# Density across a set of crystals that contain hafnium

Which of 15 crystals that contain hafnium has a density of 9.36 g/cm³, within 0.30 g/cm³? The density is calculated with LDA in SIESTA 5.4.2, one candidate at a time.

The following table lists the mean atomic mass of each candidate, which is already available.

| candidate | structure | mean atomic mass (u) |
|---|---|---|
| HfVCN | R3m | 63.9 |
| BaHf2PbO6 | Pmm2 | 79.8 |
| HfCu | CsCl type | 121.0 |
| Hf2Si3GeC4 | R3m | 56.2 |
| HfSnSe2S2 | P-3m1 | 86.5 |
| HfTa3 | P-6m2 | 180.3 |
| MgHfF6 | R-3 | 39.6 |
| HfTiCuSb3 | Pmm2 | 109.2 |
| Zr4HfN5 | I4/m | 61.3 |
| HfTiSO | P3m1 | 68.6 |
| HfN | rock salt | 96.2 |
| HfTi2WSi4 | Pm | 71.3 |
| SrHfN2 | R-3m | 73.5 |
| HfTiMo2N2 | Pm | 74.4 |
| HfWN2 | P-6 | 97.6 |

Since earlier results for crystals that contain hafnium mostly pair a higher mean atomic mass with a higher density, the candidates are chosen accordingly.

A first calculation for SrHfN2 gives 8.94 g/cm³.

Being below the target, this calls for a higher mean atomic mass. BaHf2PbO6, at 79.8 u, gives 9.57 g/cm³.

This crystal satisfies the tolerance and is the one looked for, and the search concludes after two runs.